**A screen of films with (010) faces that contain antimony by surface energy**

Among 12 films with (010) faces that contain antimony, we look for one with a surface energy of 0.55 J/m², within 0.02 J/m², calculating each candidate separately with r2SCAN in VASP.

The mean nearest-neighbour distance of each candidate is known from earlier calculations and is listed below.

```
candidate,crystal structure,film,mean nearest-neighbour distance (Å)
AlIn2Sb3(010),Imm2,13.6 Å,2.74
Al4GaSb5(010),Imm2,10.9 Å,2.66
AlIn2SbAs2(010),Imm2,8.6 Å,2.60
In3SbP2(010),Imm2,6.4 Å,2.59
Al2GaInSb4(010),Cm,11.0 Å,2.68
Ge2Sb2Te5(010),Cm,9.0 Å,2.79
KSb2(010),C2/m,6.3 Å,3.02
Al2InSb2As(010),Cm,6.6 Å,2.56
Al2GaSb3(010),Imm2,13.1 Å,2.66
B3SbAs2(010),Imm2,15.7 Å,2.10
AlIn2Sb2As(010),Imm2,6.6 Å,2.67
Al3Ga3Sb2As3P(010),Cm,6.1 Å,2.45
```

Earlier results for films with (010) faces that contain antimony show that those with a larger mean nearest-neighbour distance mostly have a lower surface energy. This guides the choice of candidates.

Calculating KSb2(010) first gives a surface energy of 0.34 J/m². The result lies below the target. The next candidate therefore has a smaller mean nearest-neighbour distance: AlIn2Sb3(010), at 2.74 Å, which gives 0.46 J/m². Next comes Al2InSb2As(010), whose mean nearest-neighbour distance of 2.56 Å is closest to the linear estimate of 2.53 Å. Its result is 0.63 J/m². This is too high, so a crystal with a larger mean nearest-neighbour distance is tried next: In3SbP2(010), whose mean nearest-neighbour distance is 2.59 Å. It gives 0.72 J/m². Against expectation, In3SbP2(010) gives a value further from the target, so the mean nearest-neighbour distance is only part of the picture. The search continues. To bring the value down, the search moves to a larger mean nearest-neighbour distance. With 2.68 Å, Al2GaInSb4(010) is chosen, and it gives 0.56 J/m². That matches the target of 0.55 J/m², so this is the crystal that was sought.